At which biaxial strain in the (010) plane does the in-plane stress of W3MoSe8 (Imm2) reach -3.7 GPa, within 0.4 GPa? To answer this I ran calculations with MACE-MPA-0+D3(BJ) in MACE. Runs are possible only at the following settings: -1.6, -0.8, +0.8 and +1.6 %.

The first run, at +1.6 %, gave 3.4 GPa.

With the result too high, I relied on the fact that more stretching needs more tensile stress. That points towards -0.8 %, which gave -1.8 GPa.

On a straight line through the two latest runs, the target falls at about -1.68 %. The run at -1.6 %, the closest available, gave -3.6 GPa.

With this result the target is met within the tolerance, after three runs.